### Finding the strain along [1-100] under uniaxial stress that gives GaSe (P6_3/mmc) a chosen transverse strain

The aim here is to find the strain along [1-100] under uniaxial stress that gives GaSe (P6_3/mmc) a transverse strain of 0.150 %, within 0.030 %. All runs use PET-OMat-S+D3(BJ), in UPET. Runs are available only at -1.5, -0.75, +0.75 and +1.5 %.

A first run is made at +0.75 %. The result is −0.166 %. The result so far is too low. Since a crystal that is stretched in one direction usually shrinks across it, the next setting is −1.5 %. It gives 0.290 %. By a linear estimate from the last two runs, the target lies at about −0.81 %. The next run is at −0.75 %, the closest setting. It gives 0.164 %. This lies close enough to the target of 0.150 %. The search stops after three runs.